We look for the biaxial strain in the (001) plane at which the density of Ba2TaRuO6 (P4/mmm) reaches 7.70 g/cm³, within 0.02 g/cm³, using PBE in VASP. Runs can only be done at 0, +1, +2 and +3 %.

The first run, at 0 %, gives 7.94 g/cm³. The value so far is too high. Since stretching a crystal usually lowers its density, the next run uses +1 %, which gives 7.82 g/cm³. Drawing a straight line through the last two points puts the target near +2.0 %. We run the closest available setting, +2 %, and get 7.71 g/cm³. The search ends at +2 % with 7.71 g/cm³, after three runs.

The runs described above are listed below in the order they were made.

| strain (%) | density (g/cm³) |
|---|---|
| 0 | 7.94 |
| 1 | 7.82 |
| 2 | 7.71 |